Finding a crystal with a target ionisation energy among films that contain aluminium

The task is to pick out, from 12 films that contain aluminium, one that has an ionisation energy of 5.39 eV within 0.05 eV. We calculate the ionisation energy for a single candidate at a time with PBE+D3(BJ), run in CP2K. It is important to know that the atomic positions and cell shapes came from an earlier relaxation with PBEsol.

The table below lists the band gap of all candidates, taken from calculations done earlier.

\begin{tabular}{lrrr}
\hline
candidate & crystal structure & film & band gap (eV) \\
\hline
Al4InP5(11-20) & R3m & 3.9 Å & 2.250 \\
GaAlN2(100) & Pmn2\_1 & 4.7 Å & 1.706 \\
Al2O3(001) & C2/m & 10.9 Å & 2.816 \\
AlGaS3(010) & Cm & 7.2 Å & 1.390 \\
Al4SbAsP2(11-20) & R3m & 10.0 Å & 0.386 \\
AlInTe3(0001) & R-3 & 6.5 Å & 0.398 \\
Al2InP3(010) & Imm2 & 5.9 Å & 0.405 \\
Al2In3Sb4As(11-20) & R3m & 4.4 Å & 1.335 \\
Al2GaInN4(010) & Cm & 6.4 Å & 1.671 \\
AlGaB2N4(010) & Cm & 5.7 Å & 2.543 \\
Na3AlGeSe(010) & Ima2 & 13.8 Å & 0.470 \\
AlGa2As3(010) & Imm2 & 12.1 Å & 0.889 \\
\hline
\end{tabular}

A helpful pattern comes from earlier results for films that contain aluminium: when the band gap is larger, the ionisation energy is mostly higher too. We use this to decide where to look.

A first calculation for Al4SbAsP2(11-20) gives 5.00 eV.

This is too low, so we next try a crystal with a larger band gap: AlGa2As3(010), whose band gap is 0.889 eV. It gives 5.05 eV.

That falls short of the target, so we move to a larger band gap and calculate Al2In3Sb4As(11-20) (1.335 eV). The result is 4.96 eV.

Contrary to the rule, Al2In3Sb4As(11-20) takes us further from the target. Clearly the band gap alone does not decide the outcome, so we carry on. To bring the value up toward the target, we pick a crystal with a larger band gap, namely GaAlN2(100) with 1.706 eV. It yields 5.51 eV.

From a linear estimate based on the last two results, the target lies at a band gap of about 1.625 eV. Among those left, Al2GaInN4(010) is nearest (1.671 eV) and gives 5.64 eV.

The rule of thumb did not work for Al2GaInN4(010), whose result lies further from the target. The band gap is evidently not the whole story, and we keep searching. To bring the value down toward the target, we pick a crystal with a smaller band gap, namely AlGaS3(010) with 1.390 eV. It yields 5.38 eV.

That is close enough to 5.39 eV, which makes this crystal the one we wanted. We needed six runs to find it.